## The density of crystals of space group R-3 that contain oxygen: a targeted search

The aim is to find, among 14 crystals of space group R-3 that contain oxygen, a crystal whose density is 5.2 g/cm³ to within 0.1 g/cm³. Candidates were calculated one after another using SevenNet-0+D3(BJ) in SevenNet.

For every candidate, the mean atomic mass is known beforehand and given below.

| candidate | mean atomic mass (u) |
|---|---|
| KSbO3 | 41.8 |
| Sc4Zr2TiO12 | 31.7 |
| La2LuAlO6 | 57.6 |
| AgSbO3 | 55.5 |
| ZnGeO3 | 37.2 |
| LiTa2CuO6 | 52.8 |
| GaIn3O6 | 51.0 |
| Al3GaO6 | 24.7 |
| InBiO3 | 74.4 |
| KNbO3 | 36.0 |
| AlGaO3 | 28.9 |
| La2YAlO6 | 49.0 |
| KTaO3 | 53.6 |
| AlGaIn2O6 | 42.2 |

Earlier results for crystals of space group R-3 that contain oxygen show that those with a higher mean atomic mass mostly have a higher density. This tendency guides the choice of the next candidate.

For La2LuAlO6, the first candidate, the calculated density is 7.6 g/cm³. To lower the result, a candidate with a lower mean atomic mass is needed. ZnGeO3, at 37.2 u, gives 6.1 g/cm³. Linear estimate from the last two results: a mean atomic mass of about 25.0 u. The closest remaining candidate is Al3GaO6, at 24.7 u. It gives 4.6 g/cm³. The last two results define a straight line. It reaches the target at a mean atomic mass of about 29.7 u. Among those left, AlGaO3 is closest, at 28.9 u, and gives 5.2 g/cm³. Since the value is within the tolerance, this crystal is identified as the one sought, and no further candidates need to be examined.